The question addressed here is at which thickness of a film with (11-20) faces the electron affinity of MgCdSe2 (P3m1) comes to 4.07 eV, allowing a deviation of 0.02 eV. Calculations with PBEsol, run in VASP, are used to answer it. The settings available for runs are 4.3, 6.4, 8.5 and 10.7 Å, and each run uses exactly one of them.

Starting at 8.5 Å, the value obtained is 4.01 eV.
The value is below the target. Since one run alone does not tell in which direction to go, a second one follows at 6.4 Å, giving 3.78 eV.
The last change went the wrong way. A run on the other side, at 10.7 Å, returns 4.06 eV.
The result falls within the tolerance around the target 4.07 eV, which ended the search after three runs.